### Finding the pressure that gives RuO2 (rutile) a target lattice parameter a

At what pressure does RuO2 (rutile) reach a lattice parameter a of 4.513 Å, to within 0.002 Å? To find out, we run PBE calculations in VASP at several settings. Only the following settings are available for runs: 0, 1.5, 3 and 6 GPa.

Running at 0 GPa first, we obtain 4.524 Å. So far the value is too high, and pressure usually shortens the lattice parameters. That points to 1.5 GPa as the next setting, and it gives 4.513 Å. The result falls within the tolerance, which completes the search.